Calculations with HSE03 in VASP were made, one candidate at a time, to find which of 10 crystals that contain germanium reached a minimum direct gap of 0.94 eV, within 0.20 eV. Before these calculations, the structures had been relaxed using r2SCAN.

Each candidate's mean atomic mass was available in advance and is shown in the table below.

```
candidate   structure  mean atomic mass (u)
GeC            P6_3mc                  42.3
Sc2GeSnO7          Cm                  35.7
Ti2SiGeO8        Imm2                  27.0
MnGeO3            R-3                  35.1
HfGeN2O            Cc                  59.0
Sc2Ge2Te4S         Cm                  86.4
Sr2MgGe2O7    P-42_1m                  38.1
Hf2SiGeO8        Imm2                  48.8
Ge4SnTe4Se        R3m                  99.9
Si2GeO6            C2                  25.0
```

Among crystals that contain germanium, earlier results had shown that a higher mean atomic mass was mostly accompanied by a smaller minimum direct gap. I used this to choose the next candidate.

The first candidate was Sc2GeSnO7, whose minimum direct gap came out as 5.17 eV. To bring the value down, the search moved to a higher mean atomic mass: Ge4SnTe4Se, with 99.9 u, gave 0.84 eV. This crystal therefore matched the target of 0.94 eV, and the search was complete after two runs.